This search targets a volume per atom of 12.579 Å³, within 0.020 Å³, for GaCu6Pt (P4/mmm). The variable is the biaxial strain in the (110) plane, and MACE-MPA-0 calculations in MACE 0.3.16 supply each value. Runs are available at -3, -2, -1 and 0 % and at no other settings.

A first run at 0 % returns 12.808 Å³. The current result is too high, and stretching a crystal usually gives it more volume. The next run therefore uses -2 % and yields 12.574 Å³.

The value now falls within the tolerance, which ends the search after two runs. Between the runs, an interpolation places the exact value of 12.579 Å³ at about -1.96 %.